**Finding a crystal with a given work function among films that contain silicon**

Here it is shown how one of 10 films that contain silicon can be found with a work function within 0.1 eV of 5.2 eV. Each calculation is made with LDA in VASP and covers a single candidate.

Earlier calculations have provided the mean nearest-neighbour distance of all candidates. They are collected in the following table.

```
candidate	crystal structure	film	mean nearest-neighbour distance (Å)
NiPtSi2(110)	P4mm	4.6 Å	2.3220
NiPt2IrSi4(100)	–	7 Å, Ni at the surface	2.2905
CoNiSiGe(010)	Pmc2_1	5.7 Å	2.2148
SrSi(100)	Cmcm	4.7 Å	2.7015
TiTaSi4(010)	P2_1/m	3.6 Å	2.4360
Si2Sn(110)	I4_1/amd	8.7 Å	2.4772
W2MoSi5Ge(010)	Fmm2	20.4 Å	2.5498
NiPdSiGe(010)	Pmc2_1	17.7 Å	2.3319
HfTiSi2(010)	P2_1/m	5.5 Å	2.4622
Mg2PtSi(10-10)	P6_3/mmc	3.7 Å	2.3741
```

From earlier results it is known that, for films that contain silicon, the work function is mostly smaller when the mean nearest-neighbour distance is larger. This rule, which is limited to films that contain silicon, is followed here.

The calculation is first made for W2MoSi5Ge(010), giving 4.6 eV. A smaller mean nearest-neighbour distance should bring the value up, so TiTaSi4(010) is chosen, with 2.4360 Å. Its result is 4.6 eV. The result lies below the target. For this reason NiPtSi2(110) is taken next, as its mean nearest-neighbour distance is smaller (2.3220 Å). A value of 5.2 eV is obtained. The target, 5.2 eV, is met within the tolerance, so the search ends with this crystal after three runs.